Finding the biaxial strain in its plane that gives NbReS4 (single layer) the wanted minimum direct gap

The question here is at which biaxial strain in its plane the minimum direct gap of NbReS4 (single layer) reaches 1.353 eV, within 0.009 eV. Calculations with PBE in FLEUR are used to answer it. Calculations can be run only at the following settings: 0, +0.8, +1.6 and +2.4 %.

The first run, at 0 %, gives 1.532 eV. The starting setting sat at the edge of what is available, and the value it produced is too high. That leaves only settings on one side. Running +1.6 % next gives 1.411 eV. From the last two runs, a linear estimate places the target near +2.37 %. The run at +2.4 %, the nearest available setting, gives 1.350 eV. This meets the target: at +2.4 %, the value is 1.350 eV. In total, three runs were needed.